Target: Fermi velocity of ScSb (rock salt) equal to 7.108 ×10⁵ m/s, tolerance 0.020 ×10⁵ m/s. Variable: pressure. Method: PBEsol. Program: ABINIT. Runs are available only at the following settings: 0, 1.5, 3 and 6 GPa.

Run 1, at 1.5 GPa: 6.986 ×10⁵ m/s. Result too low. To establish the direction, the next run is at 6 GPa: 7.344 ×10⁵ m/s. From a linear estimate the target lies at about 3.0 GPa. At 3 GPa, the nearest available setting, the value is 7.114 ×10⁵ m/s. The search is terminated: the tolerance is satisfied after three runs.